# Search over biaxial strain in the (100) plane for the minimum direct gap of BaCl2 (Pnma)

For BaCl2 (Pnma), the biaxial strain in the (100) plane is sought at which the minimum direct gap equals 4.845 eV to within 0.007 eV. The runs are done with PBEsol in CP2K 2026.2. Runs are available only at -0.75, 0, +0.75 and +1.5 %.

At −0.75 %, the first result is 4.783 eV. With the extreme setting, the first result was too low. The search therefore continued on the one remaining side with 0 %, which gave 4.845 eV. This lies within the tolerance of the target, so the search ends.